The volume per atom of Bi3SbTe6 (Pm) should come to 33.97 Å³, within 0.04 Å³. The question is which biaxial strain in the (001) plane achieves this. Runs with MACE-MPA-0+D3(BJ) in MACE are used to find out. Settings are fixed in advance. They are 0, +1.5, +3 and +4.5 %, and runs are possible at these only.

First run: at 0 %, the value is 33.35 Å³.

So far the result is too low. Since stretching a crystal usually gives it more volume, the search moves to +1.5 %. That run gives 33.71 Å³.

The last two runs define a straight line. It meets the target near +2.6 %. The run is made at +3 %, the nearest setting, and gives 33.98 Å³.

The target is met. The search ends here, after three runs.